The question is at which strain along [010] under uniaxial stress the density of IrWO5 (Amm2) comes to 8.421 g/cm³, within 0.010 g/cm³. It was answered by calculations with PET-MAD-S 1.6 using UPET. Only the values -2, -1, 0, +1 and +2 % can be sampled in the calculations.

A first run was made at 0 % and gave 8.322 g/cm³. The result up to this point was too low. This, together with the fact that stretching a crystal usually lowers its density, led to −1 % being calculated next, and 8.375 g/cm³ was obtained.

By a linear estimate, the target is reached at about −1.9 %. The run at the nearest setting, −2 %, yielded 8.426 g/cm³. As this falls within the tolerance, no further settings were examined.

All runs are summarized below in chronological order.

| strain (%) | density (g/cm³) |
|---|---|
| 0 | 8.322 |
| −1 | 8.375 |
| −2 | 8.426 |